Tuning the lattice parameter a of Ca4SiBr4 (P-43m) by share of Br replaced by I

I look for the share of Br replaced by I that gives Ca4SiBr4 (P-43m) a lattice parameter a of 6.817 Å, within 0.020 Å. Method: LDA, run in GPAW. I can only run the calculation at 0, 25, 50, 75 and 100 %.

Starting point 75 %. Result: 6.978 Å.

The result is too high. With only one point I do not know which way to move, so I run 50 %: 6.871 Å.

Still short of the target. I move further, to 25 %: 6.810 Å.

This result is within the tolerance, so no further runs are needed.

An interpolation between runs puts 6.817 Å at about 27.9 %.